# Target electron affinity within films that contain lithium

The target is an electron affinity of 6.55 eV, within 0.10 eV. The candidates are 9 films that contain lithium. One candidate at a time is calculated with TPSS in VASP. The crystal structures had been relaxed beforehand with PBE.

The table below lists one value per candidate. That value is the band gap, taken from earlier calculations.

| candidate | crystal structure | film | band gap (eV) |
|---|---|---|---|
| LiI(10-10) | wurtzite | 11.9 Å | 4.7 |
| LiAlO2(11-20) | R-3m | 12.7 Å | 3.8 |
| Li3PSe4(100) | I-42m | 14.9 Å | 1.5 |
| Li3As(110) | Fm-3m | 19.5 Å | 1.3 |
| Li3Sb(110) | Fm-3m | 9.3 Å | 1.1 |
| Li2S(111) | antifluorite | 6.6 Å | 3.7 |
| LiBiO3(11-20) | R-3c | 5.5 Å | 0.5 |
| LiTaO3(11-20) | R3c | 10.4 Å | 3.6 |
| Li2BrCl(110) | P4/mmm | 10.7 Å | 5.6 |

This search draws on earlier results for films that contain lithium. In those, the electron affinity was mostly smaller when the band gap was larger. The next candidate is chosen accordingly. The search starts with Li2S(111). The result is 1.03 eV. The result falls short. Next comes Li3Sb(110), with a smaller band gap of 1.1 eV. The calculation gives 2.74 eV. The value is too low. The search moves to a smaller band gap. For LiBiO3(11-20), with 0.5 eV, the result is 6.48 eV. With this result the search is complete after three runs. This crystal is the answer.